### A search of crystals that contain zinc for a specified band gap

From 15 crystals that contain zinc, a crystal is to be identified whose band gap is 2.9 eV, within 0.1 eV. The band gap is obtained one candidate at a time from LDA calculations in GPAW 26.7.0. Prior to the calculations, each crystal structure had been relaxed with PBE.

The mean atomic mass is known for every candidate and is given in the following table.

| candidate | structure | mean atomic mass (u) |
|---|---|---|
| MgZnO2 | R3m | 30.42 |
| ZnSnO3 | C2/m | 46.42 |
| Mg3Zn5O8 | Imm2 | 32.99 |
| MgZn2CdTe3Se | Pm | 91.16 |
| MgZnGe2O4 | Pm | 37.37 |
| ZnGeN2 | P3m1 | 41.51 |
| MgZn2 | P6_3/mmc | 51.69 |
| HgZnTe2 | R3m | 130.29 |
| ZnGeP2 | I-42d | 49.99 |
| MgZn3S4 | P-43m | 43.59 |
| ZnBe5O6 | P31m | 17.20 |
| ZnSiO3 | R32 | 28.29 |
| Zn5Sb | R32 | 74.78 |
| Ca2ZnSn | Amm2 | 66.06 |
| ZnSiO3 | C2/m | 28.29 |

Among crystals that contain zinc, the band gap has in earlier results mostly fallen as the mean atomic mass rises, and the search is guided accordingly.

Starting with MgZnO2, the calculated band gap is 1.6 eV.

Since the value is too low, a candidate with a lower mean atomic mass is chosen, namely ZnBe5O6 (17.20 u). The calculation gives 4.8 eV.

The value is too high. Taking ZnSiO3 (R32) next, whose mean atomic mass is 28.29 u and thus higher, gives 3.0 eV.

This crystal is therefore the one sought, and the search ends.